Finding the biaxial strain in the (001) plane that gives LiScCoH5 (P4/nmm) a desired in-plane stress

The aim here is to find the biaxial strain in the (001) plane at which LiScCoH5 (P4/nmm) has an in-plane stress of 3.830 GPa to within 0.400 GPa. We address this with PBE in GPAW. Runs are available at -3, -1.5, +1.5 and +3 % and at no other settings.

The first run, at -1.5 %, gives -2.265 GPa. The value so far is too low. Since more stretching needs more tensile stress, the next run moved to +1.5 %, which gave 2.013 GPa. The linear estimate based on the last two runs is about +2.8 %. Running at +3 %, the nearest setting on offer, gives 3.827 GPa. This is within the tolerance of the target value, so the search ends here after three runs.